**Matching a required effective electron mass among crystals of space group R-3m**

Here the task is to find, among 11 crystals of space group R-3m, a crystal with an effective electron mass of 0.333 mₑ, within 0.010 mₑ. The effective electron mass is calculated in VASP with r2SCAN, candidate by candidate. The table below lists the minimum direct gap of each candidate, taken from calculations made earlier.

| candidate | minimum direct gap (eV) |
|---|---|
| B6Bi | 1.298 |
| Sc4InN5 | 1.795 |
| Mg4SnSe3S2 | 2.245 |
| Ba2HgB2O6 | 2.198 |
| Ga4Br7 | 2.446 |
| NaTlSe2 | 0.610 |
| Sc4GaN5 | 1.737 |
| K2LiLuCl6 | 5.736 |
| Sc4AlN5 | 1.717 |
| AlBN2 | 3.934 |
| NaAuBr2 | 1.423 |

Previous results for crystals of space group R-3m show minimum direct gap and effective electron mass rising mostly together, those with a larger minimum direct gap having a larger effective electron mass. This guides the selection.

1. The search starts with AlBN2, which gives 0.424 mₑ.
2. The result is too high. The next candidate therefore has a smaller minimum direct gap: Ga4Br7, at 2.446 eV, which gives 0.588 mₑ.
3. With Ga4Br7, the value moved away from the target instead of toward it. Evidently the minimum direct gap is not the only factor, and the search goes on. To bring the value down, a crystal with a smaller minimum direct gap is needed. NaTlSe2, with 0.610 eV, gives 0.330 mₑ.

This crystal meets the target, and the search ends after three runs.